**Adjusting the pressure to obtain a target mean nearest-neighbour distance for Ti3C2 (P6_3/mmc)**

To locate the pressure giving a mean nearest-neighbour distance of 2.0693 Å (within 0.0010 Å) for Ti3C2 (P6_3/mmc), a series of PBEsol calculations was run in Quantum ESPRESSO. The grid of settings comprised 0, 2, 4, 6 and 8 GPa only.

The search began at 8 GPa, where the value was 2.0552 Å. The run so far had given a value that was too low. The next setting, 4 GPa, was taken on the side indicated because pressure usually brings the atoms closer together. It yielded 2.0648 Å. According to a linear estimate based on the last two runs, the target lay at about 2.1 GPa. The next run was therefore made at 2 GPa, giving 2.0698 Å. This agreed with the target of 2.0693 Å within the tolerance, and no more runs were needed after three runs.